A target formation energy among crystals that contain copper

We look for a crystal among 10 crystals that contain copper whose formation energy is -0.48 eV/atom, to within 0.06 eV/atom. Each candidate is calculated in turn, using PBE in SIESTA.

The following table gives the mean atomic mass of all candidates. These values were available before the search.

| candidate | mean atomic mass (u) |
|---|---|
| CuF2 (P2_1/c) | 34 |
| InCuAg2 (Pmm2) | 99 |
| InCuAu2Sb (P3m1) | 139 |
| Al2Co3Cu3 (R-3m) | 53 |
| Cu4AgPt (Pm) | 93 |
| BaLa2Cu2O6 (I4/mmm) | 58 |
| Zn4FeCu (P6/mmm) | 63 |
| CuAg2Ir3 (P3m1) | 143 |
| TaCo2Cu (P4/mmm) | 91 |
| ZnCuS2 (P3m1) | 48 |

For crystals that contain copper, earlier results link the mean atomic mass and the formation energy. Where the mean atomic mass is higher, the formation energy is mostly higher. This guides the selection. We start with Zn4FeCu. The calculation gives 0.02 eV/atom. The value is above the target. The next candidate needs a lower mean atomic mass. ZnCuS2 has 48 u and gives -0.45 eV/atom. This matches the target of -0.48 eV/atom within the tolerance. It is the crystal that was sought.